**Finding a given electron affinity among films that contain tellurium**

Which of 11 films that contain tellurium has an electron affinity of 3.93 eV within 0.03 eV? Candidates calculated in turn with PBE using GPAW 26.7.0. From earlier calculations, band gap is already available for each candidate:

```json
[
  {"candidate": "PbTe(110)", "crystal structure": "rock salt", "film": "4.6 Å", "band gap (eV)": 1.140},
  {"candidate": "YTeF(100)", "crystal structure": "P4/nmm", "film": "8.1 Å", "band gap (eV)": 1.358},
  {"candidate": "Sn2TeSe(11-20)", "crystal structure": "R-3m", "film": "8.8 Å", "band gap (eV)": 0.685},
  {"candidate": "InTe(101)", "crystal structure": "I4/mcm", "film": "8.3 Å", "band gap (eV)": 0.534},
  {"candidate": "Pb3TeSeS(010)", "crystal structure": "Imm2", "film": "6.3 Å", "band gap (eV)": 1.259},
  {"candidate": "Ge4SnTe4S(010)", "crystal structure": "Cm", "film": "8.4 Å", "band gap (eV)": 0.810},
  {"candidate": "Pb5TeS4(100)", "crystal structure": "C2/m", "film": "12.4 Å", "band gap (eV)": 0.784},
  {"candidate": "SbAsTe2S(010)", "crystal structure": "C2/m", "film": "8.1 Å", "band gap (eV)": 1.003},
  {"candidate": "ZnCd2Te2S(010)", "crystal structure": "Cm", "film": "6.6 Å", "band gap (eV)": 1.696},
  {"candidate": "SnPbTe2(11-20)", "crystal structure": "R-3m", "film": "9.2 Å", "band gap (eV)": 0.739},
  {"candidate": "KInTe2(101)", "crystal structure": "I4/mcm", "film": "5.7 Å", "band gap (eV)": 1.834}
]
```

Previous results for films that contain tellurium: larger band gap, mostly smaller electron affinity. Used to order the candidates.

Began with Pb3TeSeS(010), which gives 3.22 eV.

This is too low, so the next candidate has a smaller band gap: InTe(101), with 0.534 eV. It gives 3.94 eV.

That meets the target of 3.93 eV, so this crystal is the one looked for. Stopped after two runs.